## Among films with (010) faces, a crystal with a given electron affinity

To find which of 15 films with (010) faces reaches an electron affinity of 4.938 eV within 0.060 eV, calculations with PBE+D3 in VASP 6.6.1 are made candidate by candidate. The structures used here had been relaxed beforehand with PBE.

Listed below is the band gap of each candidate, taken from earlier calculations.

```
candidate             crystal structure                     film  band gap (eV)
AlGaInAs3(010)                        –  10 Å, As at the surface            0.8
AlGa2P3(010)                       Imm2                   11.7 Å            1.2
Al5Ga5In5As9P6(010)                   –   10 Å, P at the surface            0.8
Cd2SnO4(010)                       Pbam                    5.1 Å            0.9
AlGaIn3As3N2(010)                    Cm                    7.8 Å            0.7
SiGeO4(010)                      P2_1/c                    8.7 Å            2.8
Al5Ga5In5Sb6As9(010)                  –  10 Å, Sb at the surface            0.3
Si4GeC3(010)                         Cm                    8.1 Å            0.5
BaPSe3(010)                      P2_1/c                    8.1 Å            0.1
SiGeN2O(010)                         Cm                    7.5 Å            1.5
GeSnO4(010)                        Cmmm                   13.3 Å            0.8
Mg2ZnCdO4(010)                     Amm2                   12.0 Å            1.0
Al3InSb2P2(010)                      Cm                   10.6 Å            0.9
LiInSe2(010)                     Pna2_1                    8.6 Å            1.9
Si2GeN4(010)                     P2_1/m                    6.0 Å            1.5
```

Since earlier results for films with (010) faces show a larger band gap mostly going with a larger electron affinity, the candidates are chosen accordingly.

1. First comes Al5Ga5In5As9P6(010), with an electron affinity of 4.270 eV.
2. Since the result is too low, the next candidate has a larger band gap. This is SiGeN2O(010), at 1.5 eV, and it gives 4.912 eV.

Since this is within the tolerance of the target value, this crystal is the one that was looked for, found after two runs.